The question is at which share of Ti replaced by Nb the lattice parameter c of TiB2 (P6/mmm) reaches 3.19 Å, within 0.01 Å. We answer it with PBEsol calculations in Quantum ESPRESSO 7.5. Keep in mind that calculations are possible at 0, 33.3, 66.7 and 100 % and at no other settings.

The starting point is 33.3 %, with a result of 3.22 Å.

That is too high. With one run we cannot tell which way to go, so a second run is made at 66.7 %. It gives 3.24 Å.

That moved away from the target, so the next run is at 0 %, on the other side. Result: 3.19 Å.

Since this value is within the tolerance, we stop here, after three runs.